### Selection among crystals of space group P4/mmm by Debye temperature

To find a crystal with a Debye temperature of 252.3 K (tolerance 10.0 K) among 12 crystals of space group P4/mmm, we calculated candidates individually with PBE in SIESTA 5.4.2.

Below, the candidates are listed together with their mean nearest-neighbour distance, taken from earlier calculations.

| candidate | mean nearest-neighbour distance (Å) |
|---|---|
| K2AlF5 | 2.08 |
| AgPt | 2.79 |
| Ba2SeS | 3.29 |
| La2MgZn | 3.34 |
| SrZnO2 | 2.41 |
| SrCaAsBr | 3.07 |
| ScZrRu6C2 | 2.21 |
| CaCuO2 | 2.09 |
| PdPt | 2.79 |
| Ca2AsH | 2.56 |
| Li2MgBi | 3.12 |
| HfTiN2 | 2.21 |

The choice of the next candidate was based on earlier results for crystals of space group P4/mmm, in which a larger mean nearest-neighbour distance mostly accompanies a lower Debye temperature.

Starting with CaCuO2, we obtain a Debye temperature of 542.8 K.

With the value above the target, we turned to SrCaAsBr, whose mean nearest-neighbour distance is larger at 3.07 Å, giving 257.6 K.

The search among crystals stopped here, with the sought crystal identified after two runs.